Finding the biaxial strain in the (0001) plane at which TiTaN2 (P-6) reaches a target mean nearest-neighbour distance

The question is at which biaxial strain in the (0001) plane the mean nearest-neighbour distance of TiTaN2 (P-6) reaches 2.057 Å, within 0.001 Å. This can be answered with calculations using MACE-MPA-0 in MACE. Only the following settings can be run: -1.5, -0.75, 0, +0.75 and +1.5 %.

At −0.75 % the result is 2.042 Å. Here it helps to recall that stretching a crystal usually moves its atoms apart. The value is currently too low, so the next run uses +0.75 % and gives 2.057 Å. That counts as a match for the target, and the search is finished after two runs.